## Matching a target lattice parameter a in GeO2 (rutile) by varying the share of Ge replaced by Pb

This search looks for the share of Ge replaced by Pb that brings the lattice parameter a of GeO2 (rutile) to 4.461 Å, with a tolerance of 0.008 Å, using vdW-DF-C09 calculations run in SIESTA 5.4.2. Only the settings 0, 6.25, 12.5 and 25 % were available for the runs.

The initial setting is 25 %, and it gives 4.621 Å. The starting setting was at one end of the range, and the value it produced is too high. This leaves only settings on one side to try. We therefore continue with 12.5 %, which yields 4.542 Å.

Going further in the same direction, to 6.25 %, gives 4.494 Å. Based on a linear estimate through the last two runs, the target should lie at about 2.0 %. At 0 %, the nearest available setting, the result is 4.456 Å. Since this matches the target of 4.461 Å within the tolerance, no further runs are needed.